The question was at which biaxial strain in the (110) plane the density of PbO (P4/nmm) reaches 8.727 g/cm³, within 0.040 g/cm³. We answered it with optB88-vdW calculations in VASP 6.6.1. The possible settings were -1.5, 0, +1.5 and +3 %, and runs were restricted to these.

The first run, at 0 %, gave 8.973 g/cm³.

Because stretching a crystal usually lowers its density and the last result was too high, the next setting followed directly: +1.5 %. Its run gave 8.735 g/cm³. This was within the tolerance, so the search ended after two runs.